Here we search for a density of 5.058 g/cm³, within 0.080 g/cm³, among 10 crystals that contain scandium. Candidates are calculated one at a time with SevenNet-l3i5 in SevenNet. The following table gives the known mean atomic mass for each candidate.

```
candidate	mean atomic mass (u)
ScAlN2 (R-3m)	25.0
Sc2AlP3 (P-6m2)	35.0
Y2ScInN4 (R-3m)	49.2
Y2ScAlN4 (P2/m)	38.2
YSc4Al2InN8 (Pm)	34.3
Sc6FeTe2 (P-62m)	64.5
ScNbC2 (R-3m)	40.5
LiScCu2O4 (P4/mmm)	30.4
YSc3AlInAs6 (Pmm2)	67.9
LuScN2 (P4/mmm)	62.0
```

For crystals that contain scandium, a higher mean atomic mass mostly goes with a higher density, according to earlier results. This helps us decide which candidate to try. Starting with LiScCu2O4, we get a density of 4.856 g/cm³. That is too low, so the next candidate should have a higher mean atomic mass: YSc4Al2InN8, with 34.3 u. It gives 4.968 g/cm³. A straight line through the last two results puts the target at a mean atomic mass of about 37.4 u. Of the remaining candidates, Y2ScAlN4 (38.2 u) comes nearest, and it gives 5.096 g/cm³. That meets the target of 5.058 g/cm³ within the tolerance, so this is the crystal we wanted.